Among 10 crystals that contain hafnium I want to find one with a volume per atom of 24.356 Å³, within 0.300 Å³. The volume per atom is computed with OFR2 in VASP for one candidate after another. The table below lists the mean atomic mass of each candidate, which is already known.

| candidate | structure | mean atomic mass (u) |
|---|---|---|
| Hf2Al3Pd | R-3m | 90.7 |
| HfS2 | Pca2_1 | 80.9 |
| HfTe | WC type | 153.0 |
| HfPb2 | Cmcm | 197.6 |
| HfNbSi | Ima2 | 99.8 |
| HfMoSi | Ima2 | 100.8 |
| HfTe | NiAs type | 153.0 |
| HfAlAu | half-Heusler | 134.1 |
| HfTi2TaN4 | Pmm2 | 63.9 |
| Hf2TaN | Cmmm | 138.0 |

Earlier results tell me that, for crystals that contain hafnium, the volume per atom mostly follows the mean atomic mass. This guides which candidate I try next.

The first candidate is HfTi2TaN4. It gives 10.239 Å³.

Too low, then. I move to HfPb2, whose mean atomic mass is higher at 197.6 u, and get 24.389 Å³.

That is within the tolerance, so this is the crystal I was looking for.